At which strain along [001] under uniaxial stress does MgZn2SnO4 (P-42m) reach a volume per atom of 13.969 Å³, within 0.005 Å³? We settle this with PBE calculations done in Quantum ESPRESSO 7.5. The setup allows runs at -1.6, -0.8, 0, +0.8 and +1.6 % only, and nothing in between.

At +1.6 %, the starting point, the result is 14.063 Å³.

Our current value was too high. Physics helps here: stretching a crystal usually gives it more volume. That fixes the side of the next setting, +0.8 %, and the run there gave 14.039 Å³.

Taking a straight line through the last two runs, we expect the target near -1.53 %. The run at -1.6 %, the nearest setting available, gives 13.969 Å³.

That meets the target of 13.969 Å³ within the tolerance, which ends the search after three runs.

Here is the full list of runs described in this section, in the order in which they were carried out.

```
strain (%)  volume per atom (Å³)
1.6                       14.063
0.8                       14.039
-1.6                      13.969
```